## Selection among films that contain chromium by surface energy

To identify which of 14 films that contain chromium has a surface energy of 0.70 J/m² within 0.10 J/m², we compute the surface energy of individual candidates sequentially with PET-OMat-S in UPET. The mean nearest-neighbour distance of each candidate, known from earlier calculations, is listed below.

| candidate | crystal structure | film | mean nearest-neighbour distance (Å) |
|---|---|---|---|
| NaCrS2(11-20) | R-3m | 8.8 Å | 2.4619 |
| CrFeB2(010) | Pmc2_1 | 4.1 Å | 1.8869 |
| VCr3B3C(010) | Amm2 | 4.4 Å | 1.9062 |
| TiCrSb2(10-10) | P-3m1 | 3.5 Å | 2.7238 |
| Cr2AlC(11-20) | P6_3/mmc | 7.0 Å | 2.0973 |
| Li2CrO3(010) | Cc | 4.2 Å | 1.7963 |
| TiCrN2(110) | P4/mmm | 8.3 Å | 2.0454 |
| TiCrC2(11-20) | R-3m | 8.8 Å | 1.9824 |
| CrCuS2(11-20) | R3m | 6.9 Å | 2.2484 |
| CrFeCoSi(110) | F-43m | 4.0 Å | 2.3702 |
| CrAgTe2(11-20) | P-3m1 | 4.2 Å | 2.7313 |
| CsCrS2(11-20) | R-3m | 3.7 Å | 2.6359 |
| NaCr2S4(110) | P2/m | 14.9 Å | 2.3931 |
| TaCrO4(110) | I4_1md | 4.7 Å | 1.8969 |

Among films that contain chromium, previous calculations indicate that a larger mean nearest-neighbour distance generally accompanies a lower surface energy, and the selection is made accordingly.

Calculation of the surface energy of TiCrC2(11-20), the first candidate, gives 2.49 J/m². The value lies above the target. The next candidate, NaCrS2(11-20), has a larger mean nearest-neighbour distance of 2.4619 Å and gives 0.76 J/m². With this result, the desired crystal has been found after two runs in total.